# Screening crystals that contain aluminium for a given minimum direct gap

We look for a minimum direct gap of 3.0 eV, within 0.2 eV, among 12 crystals that contain aluminium. Each candidate is calculated in turn with PBEsol in the unnamed plane-wave code. Earlier calculations give the following values of volume per atom for the candidates.

| candidate | volume per atom (Å³) |
|---|---|
| AlAs (wurtzite) | 22.83 |
| AlBiO3 (cubic perovskite) | 10.58 |
| LaAlO3 (R-3c) | 10.79 |
| LuAlO3 (P6_3/mmc) | 11.26 |
| AlHO2 (Cmc2_1) | 7.92 |
| Al2O3 (corundum) | 8.56 |
| AlAs (zinc blende) | 22.84 |
| AlN (P4_2/mnm) | 10.89 |
| AlSb (zinc blende) | 29.18 |
| AlTlF4 (P4/mmm) | 14.04 |
| TiAl2O5 (Cmcm) | 10.16 |
| Al3BC (P6_3/mmc) | 12.10 |

In previous results for crystals that contain aluminium, the minimum direct gap is mostly smaller when the volume per atom is larger. That trend guides which candidate to try.

First calculated: AlBiO3 (cubic perovskite), giving 1.9 eV.

Since the value lies below the target, we take AlHO2, whose volume per atom is smaller at 7.92 Å³. Its result is 5.4 eV.

From the last two results, a straight line meets the target at a volume per atom of roughly 9.74 Å³. Among those left, TiAl2O5 is nearest with 10.16 Å³, and its result is 3.3 eV.

No crystal was found. Over three runs, the results narrowed the expected volume per atom to the range from 10.16 Å³ to 10.58 Å³, and the rule used for the search points to the same range. None of the remaining candidates has a volume per atom there. TiAl2O5 came closest, with 3.3 eV.